The mean nearest-neighbour distance of MgZnO2 (P3m1) as a function of the pressure

Calculations with PBEsol in Quantum ESPRESSO are used to find a pressure for MgZnO2 (P3m1). At that setting, the mean nearest-neighbour distance should equal 1.9493 Å within 0.0020 Å. Only the settings 0, 2.5, 5 and 10 GPa can be computed. Values between them are not available.

The first setting is 0 GPa. It gives 1.9716 Å.

So far the result is too high. It is known that pressure usually brings the atoms closer together. The search therefore moves to 2.5 GPa. The value there is 1.9601 Å.

A linear estimate from the last two results points to about 4.8 GPa. We take the closest setting, 5 GPa, and obtain 1.9489 Å.

This lies within the tolerance of the target, so the search ends.